# Finding the pressure at which HfTi2Si3 (Cmmm) attains a chosen mean nearest-neighbour distance

This section concerns the pressure needed for the mean nearest-neighbour distance of HfTi2Si3 (Cmmm) to reach 2.594 Å, within a tolerance of 0.002 Å. I ran PBEsol calculations in VASP at successive settings. Calculations can be carried out only at the following settings: 0, 4, 8 and 12 GPa.

My first run used 0 GPa and gave a value of 2.623 Å. Given that pressure usually brings the atoms closer together, and that the value so far was too high, the appropriate next setting was 4 GPa. At this setting I found 2.608 Å. A straight line through the last two runs reaches the target at about 7.7 GPa. The nearest available setting is 8 GPa, which gave 2.594 Å. This lies within the tolerance around the target of 2.594 Å, so I ended the search after three runs.

The complete sequence of runs described above is listed in the following table.

```
pressure (GPa)  mean nearest-neighbour distance (Å)
0                                             2.623
4                                             2.608
8                                             2.594
```